Goal: find the pressure at which the density of HfSnO3 (cubic perovskite) reaches 8.27 g/cm³, within 0.03 g/cm³. We run PBE calculations in GPAW. We can run the calculations only at 0, 3, 6 and 12 GPa.

Starting point 0 GPa. Result: 7.99 g/cm³. The value so far is too low. Since pressure raises the density, the next run moves to 3 GPa, which gives 8.13 g/cm³. We fit a straight line to the last two runs, which hits the target near 6.0 GPa. The run at 6 GPa, closest to that, gives 8.26 g/cm³. This meets the target of 8.27 g/cm³, so no further runs are needed.